This search went through 9 films with (100) faces to find one with a work function of 6.329 eV, within 0.060 eV, with the work function obtained for each candidate in turn from PBEsol calculations in GPAW 26.7.0.

The table below gives the mean nearest-neighbour distance for each candidate, taken from calculations made earlier.

```
candidate	crystal structure	film	mean nearest-neighbour distance (Å)
CoW2B2(100)	Immm	4.7 Å	2.046
NbAs2(100)	C2/m	4.1 Å	2.560
V5Se2O8(100)	–	11 Å, Se at the surface	1.918
CoGe(100)	C2/m	5.7 Å	2.341
SrNiCuAs2(100)	I-4m2	6.2 Å	2.495
NbWSi2Ge2(100)	C2/m	8.1 Å	2.580
VMnO4(100)	Cmmm	9.4 Å	1.836
TaW2Mo2(100)	C2/m	19.4 Å	2.669
Ba3Ge2(100)	P4_32_12	9.4 Å	2.990
```

The choice of the next candidate followed earlier results for films with (100) faces, in which a larger mean nearest-neighbour distance was mostly accompanied by a smaller work function.

The search began with CoGe(100). Its work function was calculated as 4.526 eV. The value fell short of the target, so the search turned to a crystal with a smaller mean nearest-neighbour distance, V5Se2O8(100) at 1.918 Å. The result was 5.176 eV. That was too low, so a crystal with a smaller mean nearest-neighbour distance came next: VMnO4(100), whose mean nearest-neighbour distance was 1.836 Å. It gave 6.350 eV. VMnO4(100) met the target of 6.329 eV with 6.350 eV, after three runs.